# Search among crystals of space group I-42m for a target formation energy

Which of 10 crystals of space group I-42m has a formation energy of -0.4637 eV/atom, within 0.0900 eV/atom? The formation energy is calculated with SevenNet-l3i5 in SevenNet, one candidate at a time.

From earlier calculations, the candidates have the following values of volume per atom.

```
candidate    volume per atom (Å³)
LaScGa2O6                   11.29
HfSn3S8                     22.24
Fe2Co5NiPt8                 13.25
NaScSn2O6                   12.42
LaLuIn2O6                   13.74
LaLuAl2O6                   10.58
BaZrAl2S6                   20.37
HfSn3Se8                    26.20
MgAg2GeTe4                  33.01
LaLuGa2O6                   11.50
```

Earlier results for crystals of space group I-42m show that those with a larger volume per atom mostly have a higher formation energy. This guides the choice of candidates.

1. The first candidate is LaLuIn2O6, whose formation energy comes out as -2.3224 eV/atom.
2. As the value is below the target, HfSn3Se8 is tried next, having a larger volume per atom (26.20 Å³). It yields -0.4141 eV/atom.

The crystal therefore meets the requirement, and the search stops after two runs.